Searching among crystals that contain lanthanum for a chosen formation energy

We go through 12 crystals that contain lanthanum one at a time, computing the formation energy with PBEsol in SIESTA, until one lands within 0.10 eV/atom of −1.58 eV/atom. The table lists the volume per atom of every candidate, taken from earlier calculations.

```
candidate   structure  volume per atom (Å³)
La2SiGeO7          Cm                  15.1
LaHfN2           R-3m                  14.1
La2PtSiO6         R-3                  12.0
LaCN2F           Cmcm                  13.1
LaGaAu2O4        C2/m                  15.5
LaPt2GeAs        Pmm2                  19.4
LiLaSnP2         Pmmm                  20.8
Li3La           Fm-3m                  25.5
Ca3La3Pb2        R-3m                  31.7
LaAl2SbO6          R3                  10.9
LaFe2BiO6         R32                  11.3
LiLaCu4Ge4       P4mm                  17.2
```

Among crystals that contain lanthanum, a larger volume per atom mostly goes with a higher formation energy, according to earlier results. The search uses this to pick candidates. We begin the search at Ca3La3Pb2, which yields −0.39 eV/atom. Since the value is too high, we try LiLaSnP2, which has a smaller volume per atom (20.8 Å³). Result: −0.79 eV/atom. Too high. We pick LaGaAu2O4 with a smaller volume per atom of 15.5 Å³ and obtain −1.62 eV/atom. This crystal is the one the search looks for, so it stops here.